We sought the share of Ti replaced by Hf at which Ti4AlRu5 (P4/mmm) had a lattice parameter a of 3.048 Å, within 0.002 Å, and answered the question with PBEsol in the unnamed plane-wave code. Only the settings 0, 5, 12.5 and 25 % were open to calculation.

At 0 %, the first calculation yielded 3.039 Å.

A value that was too low came from the first run, which had used the outermost setting. This left settings on a single side, and the run with 12.5 % that came next gave 3.056 Å.

By a linear estimate through the last two points, the target lay at about 6.6 %. At 5 %, the nearest setting that could be used, the result was 3.047 Å.

This met the target: at 5 %, the value was 3.047 Å, after three runs in all.